Here we search for the biaxial strain in the (001) plane at which the density of Al4AsP3 (Amm2) equals 2.775 g/cm³ to within 0.005 g/cm³, using GFN1-xTB in tblite 0.8.0. Calculations are only available at the following settings: -3.6, -2.4, -1.2 and 0 %.

To begin with, we calculate at 0 % and get 2.672 g/cm³. So far the result is too low. We know that stretching a crystal usually lowers its density, and that points the search toward -1.2 %. The run with -1.2 % gave 2.703 g/cm³. Drawing a straight line through the last two results puts the target at about -4.0 %. We run at -3.6 %, the closest setting available, and get 2.772 g/cm³. That falls within the tolerance, which finishes the search after three runs.